# Setting the volume per atom of ZrTiGe2 (Pmma) by adjusting the biaxial strain in the (001) plane

This page records a search for the biaxial strain in the (001) plane at which the volume per atom of ZrTiGe2 (Pmma) comes to 17.671 Å³, with a tolerance of 0.030 Å³. All runs use PBE in GPAW 26.7.0. Any answer must be taken from the settings that can actually be run, which are -2, -1, 0, +1 and +2 %.

Starting at +1 %, the result is 17.939 Å³.

The current value is too high. It is known that stretching a crystal usually gives it more volume, so -1 % is the sensible next step. The run at -1 % gives 17.655 Å³. That is close enough to the target of 17.671 Å³, and the search stops after two runs.